The aim is to find which of 12 crystals of space group I4/mmm that contain chlorine has a shear modulus of 22 GPa, within 1 GPa. The shear modulus is calculated for one candidate at a time with PBEsol in the unnamed code.

For each candidate, the mean nearest-neighbour distance was already available from earlier calculations:

| candidate | mean nearest-neighbour distance (Å) |
|---|---|
| Na5BrCl4 | 2.7909 |
| K4I2BrCl | 3.5173 |
| K2Na4MnCl8 | 2.7330 |
| Li5BrCl4 | 2.5053 |
| Cs3KI2Cl2 | 3.4834 |
| K2Na3Cl5 | 2.8121 |
| K4IBr2Cl | 3.4474 |
| Ag5BrCl4 | 2.6960 |
| K4Na2MnCl8 | 2.7839 |
| CsK3I2Cl2 | 3.3788 |
| Ba3In2Cl2O5 | 2.4280 |
| Ba2Fe2Se2Cl2O | 2.6421 |

The next candidate was chosen using a trend from earlier results for crystals of space group I4/mmm that contain chlorine: a larger mean nearest-neighbour distance mostly goes with a lower shear modulus.

The first calculation, for K2Na4MnCl8, gives 10 GPa.

Too low, so a crystal with a smaller mean nearest-neighbour distance is tried: Ba3In2Cl2O5, at 2.4280 Å, which gives 34 GPa.

A linear estimate from the last two results points to a mean nearest-neighbour distance of about 2.5805 Å. The closest remaining candidate is Ba2Fe2Se2Cl2O, with 2.6421 Å, which gives 18 GPa.

A straight line through the last two results puts the target at a mean nearest-neighbour distance of about 2.5886 Å. Of the remaining candidates, Li5BrCl4 comes nearest (2.5053 Å), and it gives 22 GPa.

This is within the tolerance, and the search ended after four runs with this crystal.